At which pressure does the volume per atom of ZrHfN2 (P4/mmm) reach 11.48 Å³? A deviation of 0.02 Å³ is allowed. The runs use rSCAN in VASP 6.6.1. The settings at which a calculation may be performed are restricted to 0, 3, 6 and 9 GPa.

A first calculation at 0 GPa gives 11.73 Å³.

So far the result was too high. It is known that pressure lowers the volume per atom. That pointed to 3 GPa as the next setting. The run gave 11.61 Å³.

A linear estimate from the last two runs points to about 6.2 GPa. The run at 6 GPa is the nearest possible. Its value is 11.49 Å³.

The value is close enough to the target. No further runs are needed.